## Identification of a crystal with a given maximum zone-centre phonon frequency without LO shift among crystals of space group I4mm that contain oxygen

Among 10 crystals of space group I4mm that contain oxygen, one is sought whose maximum zone-centre phonon frequency without LO shift equals 672.0 cm⁻¹ to within 20.0 cm⁻¹. Candidates are calculated in turn with MACE-MPA-0, using MACE 0.3.16. The table below gives, for each candidate, the mean nearest-neighbour distance obtained in earlier calculations.

| candidate | mean nearest-neighbour distance (Å) |
|---|---|
| KNa2LiO2 | 2.1475 |
| GePb3O4 | 2.1894 |
| BaIrPbO4 | 2.2017 |
| ZrTi2N2O | 2.1167 |
| WSnO5 | 1.8862 |
| ScBiSeO2 | 2.3833 |
| Ca3BiPO7 | 1.9927 |
| Ba3HfTiO7 | 2.2221 |
| Sr3NbAlO7 | 2.0952 |
| TiWO5 | 1.8793 |

The selection is guided by a trend found earlier for crystals of space group I4mm that contain oxygen: those with a larger mean nearest-neighbour distance tend to have a lower maximum zone-centre phonon frequency without LO shift. The search begins with BaIrPbO4. Its maximum zone-centre phonon frequency without LO shift is calculated to be 535.1 cm⁻¹. Being too low, this result points to a crystal with a smaller mean nearest-neighbour distance. The choice falls on Sr3NbAlO7 (2.0952 Å), which yields 723.4 cm⁻¹. Drawing a straight line through the last two points, one expects the target at a mean nearest-neighbour distance of roughly 2.1243 Å. ZrTi2N2O, with 2.1167 Å, lies nearest to this and yields 545.2 cm⁻¹. The search is concluded with a negative result. According to the results so far and the rule applied, the mean nearest-neighbour distance of the sought crystal ought to lie in the interval from 2.0952 Å to 2.1167 Å. Every untried candidate lies outside it. The closest value recorded is 723.4 cm⁻¹, for Sr3NbAlO7.